The question here is what pressure brings the lattice parameter a of Mo (bcc) to 3.1429 Å, within 0.0009 Å. Runs with PET-OMat-S in UPET 0.3.1 are used to find it. The settings covered by the runs are 0, 1.5, 3 and 4.5 GPa. No other settings can be checked with this data.

The first setting tried is 3 GPa, and the result is 3.1483 Å. We know that pressure usually shortens the lattice parameters. With the value so far too high, the next run is placed at 4.5 GPa. It gives 3.1423 Å. This meets the target of 3.1429 Å within the tolerance. The search took two runs in total.